**Adjusting the biaxial strain in the (11-20) plane to reach a set density in ThRu3Si2 (P6/mmm)**

At which biaxial strain in the (11-20) plane does the density of ThRu3Si2 (P6/mmm) come to 9.649 g/cm³, within 0.020 g/cm³? This was determined from PET-OMat-S calculations performed in UPET. Runs are available at 0, +1, +2 and +3 % and at no other settings.

At 0 %, the initial run gave a value of 9.880 g/cm³.

The current result was too high, and given that stretching a crystal usually lowers its density, the appropriate next setting was +1 %. This run returned 9.758 g/cm³.

A straight line through the last two points reaches the target at about +1.9 %. The nearest available setting is +2 %, which gave 9.652 g/cm³.

With this value inside the tolerance, the search was concluded.